We look for the biaxial strain in the (001) plane at which BiSb3Te2Se4 (Pm) has a minimum direct gap of 0.362 eV, within 0.006 eV, and run TPSS calculations in VASP to find it. All structures use geometries that PBE+D3(BJ) relaxed beforehand. Runs exist only at the following settings: -3, -1.5, 0, +1.5 and +3 %.

Starting at 0 %, the calculation gives 0.319 eV. The value lies below the target. A single run cannot tell the direction, so we try +1.5 % next and obtain 0.280 eV.

The last two runs, joined by a straight line, point to about -1.7 %. The closest available setting, -1.5 %, gives 0.361 eV. The target, 0.362 eV, is reached within the tolerance, and the search stops.